We want the pressure at which AlB5As6 (Amm2) has a lattice parameter c of 18.345 Å, give or take 0.003 Å. I used PBE+D3(BJ) in VASP to find it. Any run would have to use one of 0, 0.5, 1 and 2 GPa.

At 0 GPa, the first result is 18.361 Å. Right now the value is too high. Since pressure usually shortens the lattice parameters, I moved to 0.5 GPa. The value there is 18.344 Å. That is within the tolerance, so the search stops here.